The aim of this experiment is to find the share of Ca replaced by Sr at which Ca (fcc) has an entropy at 298 K of 53.8 J/(K·mol of atoms), with a tolerance of 0.6 J/(K·mol of atoms). The runs use PBEsol in Quantum ESPRESSO. Within this protocol, a run can be made at each of 0, 25, 50, 75 and 100 %, and at no setting outside this list.

At 50 %, the starting point, the calculation gives 48.5 J/(K·mol of atoms). The value lies below the target, and a single point does not tell the direction, so we try 100 % next and obtain 54.1 J/(K·mol of atoms). This value satisfies the tolerance, so the protocol stops at this point.